Which of 9 films with (100) faces that contain oxygen has an electron affinity of 3.443 eV, within 0.100 eV? Each candidate is calculated in turn. The calculations use PBE in Quantum ESPRESSO.

The band gap of every candidate is known from earlier calculations. It is listed below.

```
candidate       crystal structure                    film  band gap (eV)
SrCaTi2O6(100)              I-42m                   5.5 Å           3.19
VPO4(100)                     I-4                  10.5 Å           0.47
Zr3Ti2O10(100)                  –  9 Å, Ti at the surface           1.69
SrSnO3(100)                  Pnma                   8.7 Å           1.36
WO3(100)                   P4/ncc                  13.4 Å           1.07
LuInO3(100)                  C2/m                  11.7 Å           2.10
SiGeN2O(100)                 P2_1                   4.8 Å           2.64
Mg2ZnO3(100)                 C2/m                  12.8 Å           2.46
TiGeO4(100)               P-42_1m                   6.8 Å           2.30
```

Among films with (100) faces that contain oxygen, a larger band gap mostly goes with a smaller electron affinity. Earlier results show this. The choice of candidate follows from it.

The opening candidate is SrCaTi2O6(100), with a result of 2.398 eV. The value falls short. A smaller band gap should help. Mg2ZnO3(100) has 2.46 eV and gives 2.721 eV. The last two results suggest, on a straight line, a band gap of about 0.83 eV. The nearest candidate still open is WO3(100) (1.07 eV). Its result is 7.529 eV. A straight line through the last two results puts the target at a band gap of about 2.25 eV. Of the remaining candidates, TiGeO4(100) comes nearest, at 2.30 eV. It gives 5.646 eV. The search ends without a match. The results so far and the search rule put the wanted band gap between 2.30 eV and 2.46 eV. No untried candidate falls in that range. The closest result came from Mg2ZnO3(100), at 2.721 eV. The search took four runs.